## A survey of crystals that contain caesium in search of a wanted minimum direct gap

The task is to pick, from 12 crystals that contain caesium, a crystal with a minimum direct gap of 5.0 eV within 0.3 eV. We calculate the minimum direct gap with G0W0@PBE in VASP 6.6.1, one candidate at a time. All structures were first relaxed with LDA and then used as they were.

We already know the mean atomic mass of every candidate, as the table below shows.

| candidate | structure | mean atomic mass (u) |
|---|---|---|
| CsPbIBr2 | P4/mmm | 125.4 |
| CsBr2F | P4/mmm | 77.9 |
| Cs2TlBiF6 | Fm-3m | 79.3 |
| Cs2TeCl6 | Fm-3m | 67.3 |
| CsGaF4 | I-4m2 | 46.4 |
| CsLiO | P6_3/mmc | 51.9 |
| CsICl2 | R-3m | 82.7 |
| Cs2YAgF6 | Fm-3m | 57.7 |
| Cs2SnCl6 | Fm-3m | 66.4 |
| Cs2PdC2 | P-3m1 | 79.3 |
| Cs2NaYF6 | Fm-3m | 49.2 |
| Cs4BrCl3 | Pmmm | 89.7 |

In earlier results for crystals that contain caesium, the mean atomic mass and the minimum direct gap mostly move in opposite directions, those with a higher mean atomic mass having a smaller minimum direct gap. We follow this trend in choosing.

A first calculation for Cs2TlBiF6 yields a minimum direct gap of 4.1 eV.

This is too low, so we turn to a crystal with a lower mean atomic mass: Cs2TeCl6, with 67.3 u. It gives 4.2 eV.

That falls short, so a crystal with a lower mean atomic mass is next. For Cs2YAgF6, with a mean atomic mass of 57.7 u, we find 6.6 eV.

The last two results, taken along a straight line, point to a mean atomic mass of about 64.1 u. Among those left, Cs2SnCl6 with 66.4 u is nearest, and it gives 4.9 eV.

It matches the target of 5.0 eV, and the search stops with this crystal.